This entry follows a search through 13 crystals that contain cadmium for a mean nearest-neighbour distance of 2.683 Å, within 0.020 Å. Each candidate is calculated in turn with PBE, using VASP 6.6.1. The mean atomic mass is already known for every candidate and is listed below.

```
candidate,mean atomic mass (u)
BeCd2TeSe2 (P3m1),86.56
CsK3Cd4Sb4 (P2/m),98.91
Li4In2CdPd (R3m),59.53
CsCdF3 (cubic perovskite),60.46
CdPb6Te5Se2 (R3m),153.68
SrCrCdBiSe6 (F-43m),93.48
Zn2Cd2TeSe3 (Fmm2),90.01
Ga2Cd3GeO8 (Cm),48.38
Mg2ZnCd2Hg3Te8 (Cm),122.59
Zn3CdSe4 (R3m),78.05
CdHgAsBr (R3m),116.96
Zn4CdSe5 (I-4m2),76.88
MgCd3Te4 (Amm2),108.99
```

Earlier results for crystals that contain cadmium show that those with a higher mean atomic mass mostly have a larger mean nearest-neighbour distance. This helps decide which candidate to try next.

1. First up is Ga2Cd3GeO8. Its mean nearest-neighbour distance comes out at 2.002 Å.
2. Since that is too low, we pick CdHgAsBr, whose mean atomic mass is higher at 116.96 u. Its result is 2.686 Å.

This crystal is the one we were after, and the search ends.